**Crystals of space group Imm2: selection by mean nearest-neighbour distance**

Calculations with rev-vdW-DF2 in CP2K are made for one candidate at a time to find which of 12 crystals of space group Imm2 has a mean nearest-neighbour distance of 2.480 Å to within 0.040 Å. The mean atomic mass is already known for all candidates and is listed as follows.

<table>
<tr><th>candidate</th><th>mean atomic mass (u)</th></tr>
<tr><td>Ga2InAs3</td><td>80</td></tr>
<tr><td>TiTaVSi3</td><td>61</td></tr>
<tr><td>W3SnS8</td><td>77</td></tr>
<tr><td>InSbTe2Se</td><td>114</td></tr>
<tr><td>Ga2InP3</td><td>58</td></tr>
<tr><td>AlIn4AsN4</td><td>62</td></tr>
<tr><td>Ga2InSb3</td><td>103</td></tr>
<tr><td>Ga2InN3</td><td>49</td></tr>
<tr><td>AlIn2Sb3</td><td>104</td></tr>
<tr><td>B3AsP2</td><td>28</td></tr>
<tr><td>CsRbPdIBr5</td><td>95</td></tr>
<tr><td>GaSbTe2Se</td><td>105</td></tr>
</table>

Earlier results for crystals of space group Imm2 show that those with a higher mean atomic mass mostly have a larger mean nearest-neighbour distance. This guides the choice of candidates.

First candidate: InSbTe2Se. Calculated mean nearest-neighbour distance: 3.058 Å.

This is too high, so a crystal with a lower mean atomic mass is next: W3SnS8, with 77 u. It gives 2.438 Å.

Linear estimate from the last two points: mean atomic mass about 80 u. The closest remaining candidate is Ga2InAs3, at 80 u, which yields 2.519 Å.

This is the crystal that was looked for, and the search ends.